This search looks for the biaxial strain in the (001) plane at which the density of MgCl2 (rutile) hits 2.431 g/cm³ to within 0.006 g/cm³, using SCAN as implemented in VASP. Runs are possible only at -2, -1, 0, +1 and +2 %.

Our first setting is 0 %. It gives 2.448 g/cm³. The current result is too high. It helps to recall that stretching a crystal usually lowers its density. Following that, we moved to +1 %, with a result of 2.419 g/cm³. We stop here with no setting that works. The results for 0 % and +1 % lie on either side of 2.431 g/cm³, and these two settings are next to each other, so there is nothing in between to try. Neither is within the tolerance. The closest is +1 %, giving 2.419 g/cm³, and a straight line between the two results crosses the target at about +0.6 %.